Calculations with PBEsol, run in the unnamed plane-wave code, are used here to find which of 8 crystals that contain copper has a maximum zone-centre phonon frequency without LO shift of 187.6 cm⁻¹, within a tolerance of 7.0 cm⁻¹, testing one candidate at a time. Here is the mean nearest-neighbour distance for each candidate, as found in earlier calculations.

```
candidate,structure,mean nearest-neighbour distance (Å)
CuS,P4_2/mmc,2.266
CuAgBr2,R-3m,2.687
Cu5Ag,P4/mmm,2.517
InCu4Sn2Sb,I4/mmm,2.664
CuAgSn,R-3m,2.579
Al2CuAg,Pmm2,2.644
CoCu,WC type,2.456
NiCuO2,R-3m,1.843
```

Previous results for crystals that contain copper point to a pattern. Those with a larger mean nearest-neighbour distance tend to have a lower maximum zone-centre phonon frequency without LO shift, and this pattern steers the search. First in line is CoCu, with a result of 278.6 cm⁻¹. The result is above the target. Turning to a crystal with a larger mean nearest-neighbour distance, we pick Al2CuAg (2.644 Å) and get 331.7 cm⁻¹. Contrary to what the mean nearest-neighbour distance suggested, Al2CuAg takes the result further from the target. The rule of thumb has its limits, and we carry on. To bring the value down toward the target, we take CuAgBr2, with a larger mean nearest-neighbour distance of 2.687 Å. Its result is 145.2 cm⁻¹. The last result lies below the target, which calls for a smaller mean nearest-neighbour distance. The candidate InCu4Sn2Sb, at 2.664 Å, yields 184.3 cm⁻¹. The value now falls within the accepted range around the target, so this is the crystal the search was after.